Using PBEsol in the unnamed code, we search for the biaxial strain in the (001) plane at which the density of ZrVC2 (P4/mmm) lies within 0.02 g/cm³ of 6.08 g/cm³. In this exercise the calculations can be carried out only at the settings -1.5, 0, +1.5 and +3 %, so the answer must be chosen from among these values.

Starting at 0 %, we find 6.38 g/cm³. So far the value is too high. Since stretching a crystal usually lowers its density, the next setting should lie on the side that corrects this, and we therefore try +1.5 %, which gives 6.22 g/cm³. From a linear estimate through the last two runs, the target should lie near +2.8 %. The closest setting on offer is +3 %, which gives 6.08 g/cm³. This falls within the tolerance, and with it the search ends after three runs in all.